## Finding the thickness of a film with (110) faces that gives CdS (zinc blende) a chosen surface energy

The surface energy of CdS (zinc blende) is to be brought to 0.579 J/m², within 0.001 J/m², by varying the thickness of a film with (110) faces. Each run is a PET-MAD-S 1.6+D3(BJ) calculation in UPET. Runs are possible only at the following settings: 4.2, 8.4, 12.6 and 16.8 Å.

A first run at 8.4 Å yields 0.566 J/m². The value is below the target, but one run cannot show the direction. At 16.8 Å the result is 0.579 J/m². This matches the target of 0.579 J/m² within the tolerance, so the search ends after two runs.